**Finding the biaxial strain in the (0001) plane at which BN (P6_3/mmc) reaches a given mean nearest-neighbour distance**

The target is a mean nearest-neighbour distance of 1.4824 Å for BN (P6_3/mmc), within 0.0020 Å, and the setting to find is the biaxial strain in the (0001) plane. The runs used rVV10 in VASP 6.6.1. Settings other than -1, 0, +1 and +2 % cannot be run.

The first setting is 0 %. The result is 1.4524 Å.

The value so far is too low. Since stretching a crystal usually moves its atoms apart, the next run was +2 %, which gave 1.4815 Å. This meets the target of 1.4824 Å within the tolerance, and the search stops after two runs.